In search of the right biaxial strain in the (100) plane: the minimum direct gap of Li2AgCl3 (Immm)

Using PBEsol in Quantum ESPRESSO 7.5, I looked for the biaxial strain in the (100) plane at which the minimum direct gap of Li2AgCl3 (Immm) equals 3.44 eV to within 0.01 eV. I could only run the calculations at 0, +0.8, +1.6 and +2.4 %, so the answer has to come from those settings.

I began with 0 %, which gives 3.50 eV. At the edge of the available range, the first setting gives a value above the target. The search is thus restricted to one side. Setting +1.6 % is tried next and yields 3.39 eV.

The linear estimate from the last two runs is about +0.87 %. The nearest setting I can use is +0.8 %, which gives 3.44 eV. This falls within the tolerance, and I stopped there.

The table below lists every run I have just described, in the order in which I carried them out.

| strain (%) | minimum direct gap (eV) |
|---|---|
| 0 | 3.50 |
| 1.6 | 3.39 |
| 0.8 | 3.44 |